For NbP (I4_1md), the aim was to find the thickness of a film with (110) faces at which the mean nearest-neighbour distance came to 2.463 Å, to within 0.002 Å. This was done by calculations with MACE-MPA-0, using MACE. Calculations could be performed at 3.5, 4.7, 5.9 and 7 Å, and at these settings alone.

At 4.7 Å, the first calculation yielded 2.476 Å. The value was too high. Since one run alone did not indicate the direction, a second one followed at 5.9 Å, giving 2.462 Å. Since the value was within the tolerance, the search concluded, having required two runs in all.